This search runs through 8 crystals of the Cu3Au type, one r2SCAN+rVV10 calculation in the unnamed code at a time, until a bulk modulus of 44.3 GPa, within 10.0 GPa, turns up. Earlier calculations already give the mean nearest-neighbour distance of each candidate, listed below.

| candidate | mean nearest-neighbour distance (Å) |
|---|---|
| Co3W | 2.5136 |
| AgAu3 | 2.8915 |
| TaIr3 | 2.7488 |
| FeIr3 | 2.6861 |
| NbIr3 | 2.7498 |
| AuPd3 | 2.7873 |
| TmMg3 | 3.3064 |
| Mg3Al | 3.0767 |

The search draws on a trend in earlier results for crystals of the Cu3Au type. Those with a larger mean nearest-neighbour distance mostly show a lower bulk modulus.

For TaIr3, the first candidate, the calculation returns 360.6 GPa. Too high. We turn to TmMg3, whose mean nearest-neighbour distance is larger at 3.3064 Å, and obtain 26.2 GPa. That is too low, so we pick a crystal with a smaller mean nearest-neighbour distance: Mg3Al, with 3.0767 Å. It gives 48.5 GPa. This crystal fits the target, and the search finishes after three runs.